# Finding the biaxial strain in the (100) plane at which TaNb2Ru9 (Cmmm) reaches a target density

The question is at which biaxial strain in the (100) plane the density of TaNb2Ru9 (Cmmm) reaches 11.662 g/cm³, within 0.020 g/cm³. This can be answered with calculations using PET-OMat-S in UPET. Of all the settings one might want, only -0.8, 0, +0.8 and +1.6 % can actually be computed.

I started at 0 %, which gives 11.917 g/cm³. The value so far is too high. Since stretching a crystal usually lowers its density, the next setting to try is +0.8 %, which gives 11.794 g/cm³.

The linear estimate from the last two runs is about +1.66 %. The nearest setting I can use is +1.6 %, and it gives 11.671 g/cm³. This result is close enough to 11.662 g/cm³, and the search ends after three runs.